We want to know the biaxial strain in the (001) plane at which NaSb (P4/mmm) has a mean nearest-neighbour distance of 3.26 Å, to within 0.01 Å. The runs below were done with PBEsol in SIESTA 5.4.2. Results can be looked up for the settings -1, 0, +1 and +2 %, but not for any intermediate setting.

The first run, at +2 %, gives 3.33 Å.

We know that stretching a crystal usually moves its atoms apart. With the value too high, the next run uses 0 % and gives 3.26 Å. This meets the target within the tolerance. In total the search took two runs.